At which strain along [100] under uniaxial stress does the volume per atom of VMnN (I4_1md) reach 10.366 Å³, within 0.008 Å³? CHGNet 0.3.0 calculations in the chgnet package answer this. The set of possible settings consists of 0, +1.5, +3 and +4.5 % and nothing in between.

We start at 0 % and obtain 10.345 Å³.
The current result is too low. We use the fact that stretching a crystal usually gives it more volume and choose +1.5 % as the next setting. This run gives 10.371 Å³.
That is close enough to the target 10.366 Å³, and the search ends. It takes two runs in total.
An interpolation between the runs gives about +1.21 % for exactly 10.366 Å³.